At which biaxial strain in its plane does the mean nearest-neighbour distance of ZnCdCl4 (single layer) come to 2.533 Å, within 0.001 Å? Calculations with PET-OMat-S in UPET answer this. At present, the runs are limited to 0, +0.5, +1 and +2 %.

Starting at 0 % gives a value of 2.530 Å.

So far the result is too low, and stretching a crystal usually moves its atoms apart. This points to +0.5 % as the next setting. It gives 2.534 Å.

That result is close enough to 2.533 Å, and the search stops after two runs.